Screening crystals that contain carbon for a target bulk modulus

Out of 13 crystals that contain carbon, we want the one with a bulk modulus of 214.6 GPa, within 8.0 GPa. Calculations use PET-OMAD-S in UPET and treat one candidate at a time.

The formation energy of every candidate is already known from previous calculations. The values are collected here:

| candidate | structure | formation energy (eV/atom) |
|---|---|---|
| Hf2NbCN2 | Imm2 | −1.483 |
| Ge7C | C2/m | 0.244 |
| Ta2Nb2C3 | R3m | −0.620 |
| Ta2NbSi3C6 | P3m1 | 0.040 |
| GeSn2C | R3m | 0.624 |
| CaAl2C2 | P-3m1 | −0.246 |
| In2CS | P3m1 | 0.262 |
| ZrSiC2 | R3m | 0.045 |
| SiC | wurtzite | −0.268 |
| CdCN2 | R-3m | 0.035 |
| Si2SnC | Pmm2 | 0.445 |
| Nb4CN4 | I4/m | −0.993 |
| Ta2V2CN3 | P-6m2 | −1.000 |

In earlier work on crystals that contain carbon, crystals with a higher formation energy mostly had a lower bulk modulus. We rely on this trend, within crystals that contain carbon, to pick the next candidate. Our first candidate, Nb4CN4, gives 261.1 GPa. That is too high, so the next candidate has a higher formation energy: Ta2Nb2C3, with −0.620 eV/atom. It gives 248.4 GPa. A linear estimate from the last two points suggests a formation energy near 0.373 eV/atom. The closest remaining candidate is Si2SnC, at 0.445 eV/atom, which gives 102.6 GPa. Drawing a straight line through the last two results, we expect the target at a formation energy of roughly −0.373 eV/atom. We take SiC (−0.268 eV/atom) and obtain 212.6 GPa. After four runs, SiC gives 212.6 GPa and meets the target, so we stop.